Among 13 crystals of space group I-4m2, I look for a longitudinal speed of sound of 6.39 km/s within 0.20 km/s. Each candidate is calculated in turn with PET-OMAD-S in UPET.

Earlier calculations give the mean nearest-neighbour distance for each candidate, as summarised below.

```
candidate,mean nearest-neighbour distance (Å)
Zn5Te2SeS2,2.441
ZrHfSi2O8,1.713
ZrGeO4,1.929
YAl2In2N5,2.031
Al3Sb2As,2.576
Al2GaAs2N,2.208
Si2Ge2SnC,2.239
Al2InSbAs2,2.542
ScAl2N3,1.941
MgHg2SeS2,2.517
AlIn4Sb5,2.777
Al2GaAsN2,2.027
ZnCd2Se3,2.545
```

Among crystals of space group I-4m2, a larger mean nearest-neighbour distance has mostly gone with a lower longitudinal speed of sound in earlier results, and I rely on this to choose among the candidates. Al2GaAs2N is calculated first and gives 5.81 km/s. The result falls short of the target. I therefore choose YAl2In2N5, whose mean nearest-neighbour distance is smaller at 2.031 Å, and obtain 6.37 km/s. I therefore take this crystal as the one I was looking for, since its result meets the target within the tolerance. In total I made two runs.